## Search over biaxial strain in the (10-10) plane for a chosen density of Si5SnC6 (P3m1)

Search over biaxial strain in the (10-10) plane for Si5SnC6 (P3m1): the density should come to 4.22 g/cm³ within 0.01 g/cm³. Calculations: MACE-MPA-0, MACE 0.3.16. Runs are limited to -3.6, -2.4, -1.2 and 0 %.

Initial setting 0 % gives 4.00 g/cm³. The value so far is too low. Since stretching a crystal usually lowers its density, the next setting is -2.4 %, which gives 4.15 g/cm³. A straight line through the last two runs reaches the target at about -3.5 %. Nearest available setting: -3.6 %, giving 4.22 g/cm³. That lies close enough to the target of 4.22 g/cm³, and the search stops here after three runs.